The aim is a longitudinal speed of sound of 4.153 km/s (within 0.100 km/s) among 13 crystals that contain tin. CHGNet 0.3.0 calculations in the chgnet package treat one candidate at a time.

The mean atomic mass of each candidate is already known and listed below.

| candidate | mean atomic mass (u) |
|---|---|
| Pt3Sn (Cu3Au type) | 176.0 |
| CaSnO3 (cubic perovskite) | 41.4 |
| La2NiSnO6 (P2_1/c) | 55.1 |
| ZnSnPF (P4/mmm) | 58.5 |
| ZnSnP2 (I-42d) | 61.5 |
| IrSn2 (fluorite) | 143.2 |
| SnO2 (P4_2/mnm) | 50.2 |
| Sr2NbSnO6 (P4/mmm) | 48.3 |
| Sr3HfSn2O9 (P4/mmm) | 54.9 |
| Si2Sn (P3m1) | 58.3 |
| GeSnO4 (Cmmm) | 42.6 |
| Rb2SnF6 (P-3m1) | 44.8 |
| WSn3O8 (P2) | 55.7 |

Within crystals that contain tin, previous results link a higher mean atomic mass mostly to a lower longitudinal speed of sound. The next candidate is chosen with this in mind.

We begin with Si2Sn, obtaining 4.782 km/s.

A higher mean atomic mass is needed, and ZnSnP2 (61.5 u) is calculated next, returning 4.178 km/s.

With this, the crystal sought is found after two runs.